The question is at which share of Pb replaced by Sn the volume per atom of PbTe (rock salt) reaches 32.04 Å³, within 0.10 Å³. This can be answered with calculations using PBEsol in Quantum ESPRESSO 7.5. Of all the settings one might want, only 0, 25, 50, 75 and 100 % can actually be computed.

The first calculation is at 0 % and yields 33.31 Å³. The first run used a setting at one end of the range, and its value came out too high. That leaves only the settings on one side, so the next run uses 25 %. It gives 32.70 Å³. From a straight line through the two most recent results, the target should be at about 52 %. The run at 50 %, as close as possible to that, gives 32.08 Å³. That counts as a match for the target, and the search is finished after three runs.

Here are all the runs described above, in the order they were made:

| share replaced (%) | volume per atom (Å³) |
|---|---|
| 0 | 33.31 |
| 25 | 32.70 |
| 50 | 32.08 |